### Search over strain along [0001] under uniaxial stress for a target uniaxial stress in NaLiNb2O6 (R3)

Task: find the strain along [0001] under uniaxial stress at which the uniaxial stress of NaLiNb2O6 (R3) reaches -2.7 GPa, within 0.5 GPa. Calculations use PBE in VASP 6.6.1. Calculations are restricted to the settings -3, -1.5, +1.5 and +3 %.

The initial calculation is made at +1.5 % and returns 2.3 GPa.

Status: the value is too high. It is known that more stretching needs more tensile stress. Setting -1.5 % lies on the side this indicates, and its result is -2.5 GPa. This is within tolerance of the target, and the search ends.